Among 12 crystals with the antifluorite structure, we look for one with a density of 9.18 g/cm³ within 0.30 g/cm³, calculating candidates one at a time with PBE in VASP.

Each candidate's mean atomic mass, already known, is listed in the table.

| candidate | mean atomic mass (u) |
|---|---|
| Be2C | 10 |
| Ag2Pd | 107 |
| Mo2Ge | 88 |
| Li2Sn | 44 |
| Ba2Y | 121 |
| Ca2P | 37 |
| Ba2C | 96 |
| Be2Ge | 30 |
| Mn2Ni | 56 |
| Be2Si | 15 |
| Al2O | 23 |
| Hg2Se | 160 |

Among crystals with the antifluorite structure, a higher mean atomic mass has mostly gone with a higher density in earlier results. The choice is guided by this.

For the first candidate, Li2Sn, the density is 3.17 g/cm³.

A higher mean atomic mass should raise the result, so Hg2Se (160 u) is calculated next, giving 9.35 g/cm³.

This crystal matches the target of 9.18 g/cm³ within tolerance and is the one sought, found after two runs.